The target was a band gap of 0.429 eV for ZnCdSeS (P3m1), with a tolerance of 0.010 eV, and the setting to find was the strain along [0001] under uniaxial stress. All runs used WC in FLEUR. The structures were not relaxed in these runs, as that had already been done with PBEsol. The set of settings open to calculation was 0, +1.2, +2.4 and +3.6 %, and nothing else.

The starting point was +1.2 %, and the run there gave 0.502 eV. The value was above the target, but a single run gave no direction, so I tried 0 % as well. That gave 0.569 eV. From a linear estimate based on the last two runs, the target lay at about +2.5 %. I used +2.4 %, the nearest setting available, and got 0.428 eV. Since that was close enough to 0.429 eV, no further runs were needed.